A target band gap among crystals that contain cadmium

One at a time, 12 crystals that contain cadmium are calculated with GLLB-SC in GPAW until one shows a band gap of 5.50 eV, within 0.10 eV. Structural relaxation preceded these calculations and was done with PBE+D3(BJ). For every candidate the mean atomic mass is already known, as listed below.

| candidate | structure | mean atomic mass (u) |
|---|---|---|
| ZnCd2Cl6 | C2/m | 55.9 |
| MgCdCl4 | P2/c | 46.4 |
| Cd2SbPS6 | Cm | 57.0 |
| ZnCd2Cl6 | P-3m1 | 55.9 |
| CdCl2 | R-3m | 61.1 |
| Cd2BrCl3 | P3m1 | 68.5 |
| ZnCdBr4 | C2/m | 82.9 |
| CdHgBr4 | C2/m | 105.4 |
| CdHgCl4 | C2/m | 75.8 |
| CaZn2CdBr8 | P-1 | 76.9 |
| MgCdBr2Cl2 | Cm | 61.2 |
| MgCdCl4 | P2/m | 46.4 |

Earlier results for crystals that contain cadmium show that those with a higher mean atomic mass mostly have a smaller band gap, which guides the choice among these candidates.

Calculated first, MgCdCl4 (P2/c) gives 6.58 eV. Next, because the value is too high, comes MgCdBr2Cl2, whose mean atomic mass of 61.2 u is higher. Its result is 5.46 eV. Since this is within the tolerance of the target value, this crystal is the one that was looked for, found after two runs.